At what number of layers does the band gap of SnS2 (P6_3mc) come to 1.394 eV, within 0.020 eV? This is settled by calculations with LDA in FLEUR MaX-R8.1. The calculations start from structures relaxed earlier with PBE+D3(BJ). No settings other than 1, 2, 3 and 4 layers were accessible to the calculations.

Starting at 2 layers, the result is 1.269 eV.

Since the value is too low and one run leaves the direction open, the next run is at 1 layer, giving 1.395 eV.

With this value inside the tolerance, no further runs are needed.